## Determination of the pressure that gives H11C16N3 (P-1) a prescribed density

This entry determines the pressure at which H11C16N3 (P-1) attains a density of 1.53 g/cm³, within a tolerance of 0.01 g/cm³. The calculations use r2SCAN+D3(BJ) and were run in the unnamed plane-wave code. Only the settings 0, 1, 2 and 3 GPa are accessible to calculation.

Starting at 0 GPa, one obtains 1.43 g/cm³.

The value obtained so far is too low. Since pressure raises the density, the next run is made at 1 GPa, which gives 1.53 g/cm³.

The deviation from the target is within the tolerance, and the search ends here.